Finding one of the crystals of space group P3m1 with the wanted elastic constant C13

We set out to find which of 11 crystals of space group P3m1 has an elastic constant C13 of 107.3 GPa, within 6.0 GPa, calculating the elastic constant C13 with PBEsol in the unnamed code for one candidate at a time.

Earlier calculations have already given the mean nearest-neighbour distance for every candidate, and these values are collected in the following table.

| candidate | mean nearest-neighbour distance (Å) |
|---|---|
| Y3ScAl4In4N12 | 2.202 |
| V3WSi2C2 | 2.162 |
| ZrNb3Al2C2 | 2.358 |
| InAuPd2Sn | 2.676 |
| Al2GaSbAs2 | 2.488 |
| TiMo2SiC4 | 1.973 |
| In2SbAs | 2.687 |
| Al3Sb2As | 2.568 |
| TaWC | 2.133 |
| Zn2Cd2Te3Se | 2.630 |
| Sn2PbSe2S | 2.941 |

Among crystals of space group P3m1, a larger mean nearest-neighbour distance has generally gone together with a lower elastic constant C13 in earlier results, so the search was steered accordingly.

Our starting point was Zn2Cd2Te3Se, for which the calculation gave 31.0 GPa. The result was too low. We therefore chose a candidate with a smaller mean nearest-neighbour distance, ZrNb3Al2C2 with 2.358 Å, and obtained 108.9 GPa. That matches the target of 107.3 GPa, and the search was complete.